Here we search 10 crystals that contain zinc for a formation energy of -0.84 eV/atom. The tolerance is 0.05 eV/atom. We calculate one candidate after the other with r2SCAN in VASP. From earlier calculations, each candidate has a known mean nearest-neighbour distance. The table collects them.

```
candidate   structure  mean nearest-neighbour distance (Å)
CaZn5O6          P3m1                               1.9892
Zn8TeSe3S4       P3m1                               2.3840
La3ZnTl2        P-3m1                               3.3402
ZnCd2Te2Se       Imm2                               2.6711
Zn3Hg2Se4S        R3m                               2.4573
MgZn2PbTe4      P-4m2                               2.7479
Sc2ZnO4           R3m                               2.0190
Mg3Zn5Te8        Pmm2                               2.6813
Zn2Cd2SeS3        R3m                               2.4295
MgZn4CdTe6         Cm                               2.6740
```

Earlier results for crystals that contain zinc show that those with a larger mean nearest-neighbour distance mostly have a higher formation energy. We use this to guide the choice. The first candidate is MgZn4CdTe6. Its formation energy comes out as -0.63 eV/atom. That is too high. So next we pick a crystal with a smaller mean nearest-neighbour distance: ZnCd2Te2Se, at 2.6711 Å. It gives -0.61 eV/atom. The result for ZnCd2Te2Se moved away from the target. That goes against the rule of thumb. So the mean nearest-neighbour distance is not all that counts. The search goes on. We are above the target. So we look for a smaller mean nearest-neighbour distance. Zn2Cd2SeS3, at 2.4295 Å, gives -0.82 eV/atom. That is close enough to -0.84 eV/atom. This crystal is the one we wanted.